# The volume per atom of crystals that contain lithium and the search for a target value

The aim was to find, among 11 crystals that contain lithium, a crystal with a volume per atom of 37.9 Å³ within 0.4 Å³. Calculations used PBE in GPAW 26.7.0, one candidate after another. The known mean atomic mass of every candidate is listed below.

```
candidate   structure  mean atomic mass (u)
LiAgCl2          R-3m                  46.4
Cs2LiSbBr6       Amm2                  87.4
Li2ICl           R-3m                  44.1
Li2MgGe2Pb        R3m                  65.1
LiBiO2       I4_1/amd                  62.0
LiSbSeS            Pm                  59.9
Li2Mg3As2S     P4/mmm                  33.6
Li3Zn           Fm-3m                  21.5
LiZrCuS3         Cmcm                  43.0
LiInO          P4/mmm                  45.9
Li3N           P6/mmm                   8.7
```

We guided the choice by a trend seen in earlier results for crystals that contain lithium. Those with a higher mean atomic mass mostly show a larger volume per atom.

1. For Li2Mg3As2S, the first candidate, the volume per atom is 18.2 Å³.
2. The value is too low. The next candidate, Cs2LiSbBr6, has a higher mean atomic mass of 87.4 u and gives 38.0 Å³.

Its value matches 37.9 Å³ within the tolerance, so this crystal is the one we looked for.